## A target elastic constant C33 among crystals that contain nickel

We seek, among 16 crystals that contain nickel, a crystal whose elastic constant C33 equals 317.49 GPa to within 8.00 GPa. Each candidate is computed in turn with PET-OMat-S in UPET 0.3.1. From earlier calculations, the mean nearest-neighbour distance of every candidate is already known and is given in the following table.

| candidate | structure | mean nearest-neighbour distance (Å) |
|---|---|---|
| AlNi2SbO6 | R3 | 1.96 |
| Al3NiAgIr | P4mm | 2.58 |
| FeNiTe2 | P-3m1 | 2.60 |
| NiPdBiSb | P3m1 | 2.67 |
| NiPd | I4_1/amd | 2.63 |
| Ti2NiSi | I-4m2 | 2.56 |
| SrZrNi10 | P6/mmm | 2.47 |
| SrTiNi2P2 | R3m | 2.40 |
| NiCu2Ag3Sn2 | R3m | 2.68 |
| Al4NiPtRu2 | R-3m | 2.54 |
| Al3NiRhRu | P4mm | 2.55 |
| Ga2NiTe4 | P-42m | 2.56 |
| Co2Ni3Si10 | R-3m | 2.31 |
| In2NiAgAu | P3m1 | 2.71 |
| Li2NiAg4Pt | R-3m | 2.66 |
| Mn2Fe2Ni5Pt | P4mm | 2.52 |

Among crystals that contain nickel, a larger mean nearest-neighbour distance has mostly gone with a lower elastic constant C33 in earlier results. The choice of candidates follows this trend.

The first candidate, Ga2NiTe4, gives an elastic constant C33 of 39.30 GPa.

Since the value is too low, Co2Ni3Si10 is tried next, having a smaller mean nearest-neighbour distance of 2.31 Å. It yields 229.92 GPa.

Next is AlNi2SbO6, whose mean nearest-neighbour distance of 1.96 Å is smaller. Its result is 315.88 GPa.

With this, the crystal sought is found after three runs.